Searching crystals that contain molybdenum for a wanted shear modulus

Among 13 crystals that contain molybdenum, the one with a shear modulus of 80.86 GPa is to be found, to within 4.00 GPa. The candidates are calculated one at a time in UPET with PET-MAD-S 1.6.

The volume per atom of each candidate is known from earlier calculations and is listed in the following table.

```
candidate,structure,volume per atom (Å³)
RhMo3,Pm-3n,15.203
TiV2MoSi8,Pmm2,13.256
Nb3Mo4,C2/m,16.687
PtMoS4,Imma,19.531
Ti2PtMoSi4,Pm,14.884
Nb2WMo,Cmmm,16.867
Al3Mo2,I4/mmm,15.382
WMoN2,Pmm2,10.096
VMoGe4,Cmme,14.668
NbMo2,P-3m1,16.463
HfMoO5,Cm,14.364
WMo2N3,C2/m,9.980
MoSiC2,R3m,11.510
```

Earlier results for crystals that contain molybdenum show that those with a larger volume per atom mostly have a lower shear modulus. This is used to guide the choice of the next candidate.

The search is started with Nb3Mo4. Its shear modulus comes out as 63.96 GPa.

A smaller volume per atom should bring the value up, so Al3Mo2 is chosen, with 15.382 Å³. Its result is 67.44 GPa.

The next candidate is chosen with a straight line through the last two results, which meets the target at a volume per atom of about 10.349 Å³. This is closest to WMoN2 (10.096 Å³), which gives 117.67 GPa.

A straight line through the last two results puts the target at a volume per atom of about 13.970 Å³. Of the remaining candidates, HfMoO5 comes nearest, with 14.364 Å³, and gives 38.80 GPa.

By a linear estimate through the last two points, a volume per atom of about 12.088 Å³ would be needed. Of the candidates not yet calculated, MoSiC2 comes nearest, at 11.510 Å³, and its result is 107.73 GPa.

If a straight line is drawn through the last two results, the target is expected at a volume per atom of about 12.623 Å³. The closest candidate left is TiV2MoSi8 (13.256 Å³), for which 78.34 GPa is obtained.

Since the result is close enough to the target, 80.86 GPa, this crystal is taken as the answer.